Which of these 10 crystals of space group P4/mmm that contain oxygen reaches a minimum direct gap of 1.973 eV, to within 0.050 eV? Candidates were calculated one by one, optB88-vdW in SIESTA 5.4.2. Before these calculations, all crystal structures were relaxed with r2SCAN. For guidance, the known mean atomic mass of every candidate is listed below.

\begin{tabular}{lr}
\hline
candidate & mean atomic mass (u) \\
\hline
SrSn2PbO6 & 62.8 \\
SrTi2PbO6 & 48.7 \\
KLaSn2O6 & 51.1 \\
LaYAl2O6 & 37.8 \\
SrZr2PbO6 & 57.3 \\
Ba2ZrTiO6 & 51.0 \\
Ba3ZrTi2O9 & 49.5 \\
Ba2ZrSnO6 & 58.1 \\
Sr2ZrSnO6 & 48.1 \\
TiPbSO2 & 63.8 \\
\hline
\end{tabular}

Earlier results for crystals of space group P4/mmm that contain oxygen show that those with a higher mean atomic mass mostly have a smaller minimum direct gap. That guides the choice here. KLaSn2O6 first: 1.791 eV. Too low, so next a crystal with a lower mean atomic mass: Ba3ZrTi2O9 (49.5 u), which gives 1.979 eV. This crystal meets the target within the tolerance. Total: two runs.